Finding the number of layers that gives MoTe2 (R3m) a chosen minimum direct gap

Using rVV10 in the unnamed plane-wave code, we look for the number of layers at which MoTe2 (R3m) has a minimum direct gap of 0.84 eV, give or take 0.01 eV. Calculations are available only at the following settings: 1, 2, 3 and 4 layers.

The search begins with a run at 2 layers, which gives 0.96 eV.
Since the result is too high and a single point says nothing about the direction, we add a run at 3 layers, which gives 0.90 eV.
The result moved toward the target without reaching it, so the next run goes further, to 4 layers, and gives 0.84 eV.
With that, the target is reached within the tolerance and the workflow stops.